Which of 11 crystals that contain silicon has a mean nearest-neighbour distance of 2.475 Å, within 0.030 Å? We calculate the mean nearest-neighbour distance with PBE in GPAW, one candidate at a time.

We already know the mean atomic mass of all candidates. They are listed below.

```
candidate           mean atomic mass (u)
NbMo2Si6 (C222)                     50.4
TiZn2SiO6 (P4/mmm)                  30.3
Mn6AlSi (Pm-3)                      48.1
CeNiSi2 (Cmcm)                      63.7
SiGe7 (Pmm2)                        67.1
HfSiGeSnO8 (Imm2)                   43.8
HfTi3Si4 (P2_1/m)                   54.3
HfTaSi (P3_212)                    129.2
Ta5Si3 (P6_3/mcm)                  123.6
VW2MoSi8 (P2/m)                     61.6
Ti6AlSiC4 (P-6m2)                   32.5
```

Earlier results for crystals that contain silicon show that those with a higher mean atomic mass mostly have a larger mean nearest-neighbour distance. We use this to guide the choice.

We start with HfSiGeSnO8. Its mean nearest-neighbour distance is 1.888 Å. Since we are below the target, we move to a higher mean atomic mass and try Ta5Si3, with a mean atomic mass of 123.6 u. This gives 2.613 Å. That is too high, so the next candidate should have a lower mean atomic mass: SiGe7, with 67.1 u. It gives 2.464 Å. We are within the tolerance now, so the search stops here with this crystal after three runs.